This search looks for the strain along [11-20] under uniaxial stress that gives Sc2GaN3 (P-3m1) a mean nearest-neighbour distance of 2.1569 Å ± 0.0020 Å. The runs are made with PET-MAD-S 1.6 in UPET 0.3.1. Results can be obtained at -2.4, -1.6, -0.8 and 0 % only.

At 0 %, the first calculation gives 2.1875 Å. So far the value is too high. It is known that stretching a crystal usually moves its atoms apart. This points to -1.6 % as the next setting. The result is 2.1658 Å.

Joined by a straight line, the last two runs reach the target at about -2.26 %. So the next run is at -2.4 %, the nearest setting available. It gives 2.1558 Å. The result is close enough to the target. No further runs are needed.